# A search among crystals of three elements for a chosen maximum zone-centre phonon frequency without LO shift

Using SevenNet-l3i5 in SevenNet 0.13.0, I calculated the maximum zone-centre phonon frequency without LO shift for one candidate at a time, to find which of 15 crystals of three elements reaches 606.1 cm⁻¹ within 30.0 cm⁻¹.

Each candidate's mean atomic mass, known in advance, is given below:

| candidate | structure | mean atomic mass (u) |
|---|---|---|
| Li2GaRh | F-43m | 46.63 |
| CdAg2Pb | Pmm2 | 133.84 |
| AgPd2Sn | R3m | 109.86 |
| GeCO4 | I-4 | 24.77 |
| Au2BC2 | I4/mmm | 85.75 |
| NiRuSi | half-Heusler | 62.62 |
| GaIn2Sb3 | P-3m1 | 110.77 |
| SrMg2N2 | P4mm | 32.85 |
| Zr4HfO10 | R-3m | 46.89 |
| Zr3Si3N8 | R3 | 33.57 |
| HfTiN2 | C2/m | 63.59 |
| TaSbSe5 | Cmcm | 99.65 |
| Mg2GeO4 | I-42d | 26.46 |
| AlGaCu6 | Pmm2 | 59.75 |
| V2SnC | P6_3/mmc | 58.15 |

In earlier results for crystals of three elements, the mean atomic masses and maximum zone-centre phonon frequencies without LO shift mostly move in opposite directions, a higher mean atomic mass going with a lower maximum zone-centre phonon frequency without LO shift. I used this when choosing among the candidates.

1. Starting with TaSbSe5, I obtained a maximum zone-centre phonon frequency without LO shift of 272.8 cm⁻¹.
2. Since this falls short of the target, I turned to a crystal with a lower mean atomic mass, namely HfTiN2 (63.59 u), and obtained 619.7 cm⁻¹.

That result identifies the crystal I was looking for, and no further candidates were examined.